Goal: a volume per atom of 13.803 Å³ (tolerance 0.005 Å³) for Ru4Ge3C (R3), by adjusting the strain along [0001] under uniaxial stress. Method: PET-OMat-S in UPET. Only the settings 0, +0.5, +1 and +1.5 % are open to me for calculations.

I started at 0 % and obtained 13.794 Å³.

The value so far is too low. Since stretching a crystal usually gives it more volume, I moved to +1 %, which gave 13.850 Å³.

The target lies between the results at 0 % and +1 %, so I ran +0.5 % next. It gave 13.817 Å³.

This search stops without a setting that meets the tolerance. The target of 13.803 Å³ falls between the results of the adjacent settings 0 % and +0.5 %, and neither is close enough. The best available is 0 %, which gave 13.794 Å³. A linear estimate between them places the target at about +0.20 %.